## Searching crystals of space group Immm for a target formation energy

This search looks for a formation energy of -1.1148 eV/atom, within 0.0400 eV/atom, among 10 crystals of space group Immm. Each candidate is calculated in turn with LDA in SIESTA.

For each candidate, the mean nearest-neighbour distance is known from previous calculations. These values are shown below.

| candidate | mean nearest-neighbour distance (Å) |
|---|---|
| Co2IrSi6 | 2.309 |
| Co2PtSi6 | 2.314 |
| VPt2 | 2.657 |
| Nb2WCN2 | 2.156 |
| NbMo3 | 2.714 |
| CoNi2Si6 | 2.291 |
| MoSn3O8 | 2.011 |
| Pd2Mo | 2.687 |
| NiRu2Si6 | 2.320 |
| Rh2Ru | 2.631 |

Previous results on crystals of space group Immm indicate that the formation energy is mostly higher where the mean nearest-neighbour distance is larger. The search relies on this trend.

1. We compute CoNi2Si6 first and obtain -0.5400 eV/atom.
2. The result is too high. We therefore pick a crystal with a smaller mean nearest-neighbour distance: MoSn3O8, at 2.011 Å. It gives -1.9390 eV/atom.
3. A linear estimate from the last two results suggests a mean nearest-neighbour distance near 2.176 Å. The closest remaining candidate is Nb2WCN2, with 2.156 Å. Its result is -0.9647 eV/atom.

The search ends without a match. The results so far and the search rule place the wanted crystal at a mean nearest-neighbour distance between 2.011 Å and 2.156 Å. No untried candidate has a mean nearest-neighbour distance in that range. The closest result was that of Nb2WCN2, at -0.9647 eV/atom.